**Tuning the band gap of SrTiO3 (cubic perovskite) by biaxial strain in the (111) plane**

The aim is to find the biaxial strain in the (111) plane that gives SrTiO3 (cubic perovskite) a band gap of 2.166 eV, to within 0.005 eV. Runs with r2SCAN in the unnamed code settle the question. Runs are available only at the following settings: -4.5, -3, -1.5 and 0 %.

The search starts at 0 %, which gives 2.261 eV.

A first run at the edge of the range gave too high a value. There is nothing further out to try, so the search moves inward to -3 %, which yields 2.228 eV.

The direction was right, but the step was too small. At -4.5 %, further along, the result is 2.168 eV.

This result is close enough to the target of 2.166 eV, and the search stops after three runs.